Calculations with Quantum ESPRESSO at the PBE level were used to find the share of S replaced by Se for which the formation energy of MnPtS4 (single layer) lies within 0.0020 eV/atom of −0.4424 eV/atom. Only a fixed set of settings could be run, namely 0, 25, 50, 75 and 100 %.

The first run, at 100 %, gave −0.4048 eV/atom.

At the extreme setting used first, the result came out too high. This left settings on one side only, and the following run, at 50 %, gave −0.4225 eV/atom.

Since the value moved toward the target but fell short, I went further, to 25 %, and obtained −0.4303 eV/atom.

The change was in the right direction but too small. A run at 0 % gave −0.4430 eV/atom.

The result meets the target of −0.4424 eV/atom within the tolerance, which ended the search after four runs.

An interpolation between the runs places the exact value of −0.4424 eV/atom at about 1.2 %.